The task is to find, among 9 crystals that contain indium, a crystal with a band gap of 3.2 eV, within 0.1 eV. Candidates are calculated one at a time with LAK in VASP 6.6.1. For each candidate, the mean nearest-neighbour distance from previous calculations is given in the table below.

```json
[
  {"candidate": "GaIn3N4 (P-4m2)", "mean nearest-neighbour distance (Å)": 2.1191},
  {"candidate": "AlInO3 (P6_3/mmc)", "mean nearest-neighbour distance (Å)": 1.9458},
  {"candidate": "InBSbP (P3m1)", "mean nearest-neighbour distance (Å)": 2.2310},
  {"candidate": "InN (NiAs type)", "mean nearest-neighbour distance (Å)": 2.3763},
  {"candidate": "Al5InN6 (C2/m)", "mean nearest-neighbour distance (Å)": 2.0018},
  {"candidate": "In2AsN (P-4m2)", "mean nearest-neighbour distance (Å)": 2.3692},
  {"candidate": "InC (wurtzite)", "mean nearest-neighbour distance (Å)": 2.2380},
  {"candidate": "Sr3InO (Pm-3m)", "mean nearest-neighbour distance (Å)": 2.8513},
  {"candidate": "AlIn6As7 (R3m)", "mean nearest-neighbour distance (Å)": 2.6390}
]
```

As a guide, earlier data on crystals that contain indium show that the band gap is mostly smaller for those whose mean nearest-neighbour distance is larger. The calculation for GaIn3N4, chosen first, gives a band gap of 0.4 eV. The value lies below the target, so AlInO3, whose mean nearest-neighbour distance is smaller at 1.9458 Å, is calculated next. It gives 3.2 eV. This matches the target within the tolerance, so this crystal is the one sought.